# Finding the biaxial strain in the (001) plane that gives BaSrZr2O6 (Pmm2) the density I want

To find the biaxial strain in the (001) plane at which BaSrZr2O6 (Pmm2) has a density of 5.68 g/cm³ (within 0.01 g/cm³), I ran a series of PBE calculations with the unnamed code. The choice is restricted to -1.5, -0.75, 0, +0.75 and +1.5 %, since those are the only settings at which runs can be made.

The first run, at 0 %, gives 5.63 g/cm³. The value so far is too low, and since stretching a crystal usually lowers its density, the next setting to try is -0.75 %, which gives 5.68 g/cm³. That meets the target within the tolerance, so we can stop here.